# Determination of the pressure that yields a target band gap in BaSrZr2O6 (Fm-3m)

At which pressure does the band gap of BaSrZr2O6 (Fm-3m) attain 3.37 eV, within a tolerance of 0.01 eV? This question is addressed by PBE calculations in FLEUR MaX-R8.1. The geometries used here were obtained from an earlier relaxation with PBEsol. Calculations could be carried out only at 0, 4, 8 and 16 GPa.

An initial calculation at 8 GPa yields 3.41 eV. The first value is above the target, and a single point cannot show the trend. A run at 16 GPa therefore follows, giving 3.48 eV. From a linear estimate through the last two points, the target is expected near 3.4 GPa. We therefore run at 4 GPa, the closest available setting, and obtain 3.36 eV. The value thus meets the target of 3.37 eV within the stated tolerance, and the search ends here after three runs.